**Looking for a target bulk modulus among crystals that contain bromine**

Out of 8 crystals that contain bromine, we want the one with a bulk modulus of 17.6 GPa, give or take 0.7 GPa. Each candidate gets its own PBEsol run in the unnamed code.

First, the volume per atom of each candidate. These come from earlier calculations.

| candidate | structure | volume per atom (Å³) |
|---|---|---|
| Sr5Br8Cl2 | P4/n | 29.8 |
| Cs2SeBr6 | Fm-3m | 33.8 |
| Na3CrBr6 | P-31c | 28.3 |
| Th2BrN2Cl | P4mm | 19.7 |
| Rb2SeBr6 | Fm-3m | 31.9 |
| K2SeBr6 | Fm-3m | 30.8 |
| Na6CdBr8 | Fm-3m | 27.6 |
| ScBr2Cl | Pm | 31.1 |

Earlier results on crystals that contain bromine tell us something. Volumes per atom and bulk moduli mostly move in opposite directions there. A larger volume per atom points to a lower bulk modulus. That guides the search.

The first run is Rb2SeBr6, and it gives 13.7 GPa. Too low. So next we want a smaller volume per atom. That's K2SeBr6, at 30.8 Å³. It gives 15.1 GPa. Put a straight line through the last two results. It puts the target at a volume per atom of about 28.8 Å³. Of those left, Na3CrBr6 comes closest, at 28.3 Å³. It gives 17.1 GPa. This crystal fits. The search ends here.